In this exercise we ask at which biaxial strain in the (0001) plane the density of SiO2 (P3_221) reaches 2.560 g/cm³, within 0.010 g/cm³. We answer it with MACE-MPA-0 calculations in MACE 0.3.16. For this exercise, a calculation can be done at -4.5, -3, -1.5 and 0 %, but not in between or beyond these values.

The first run, at 0 %, gives 2.487 g/cm³.

The value so far is too low. Since stretching a crystal usually lowers its density, the next setting should be −1.5 %. It gives 2.553 g/cm³. This is within the tolerance, so the search ends here.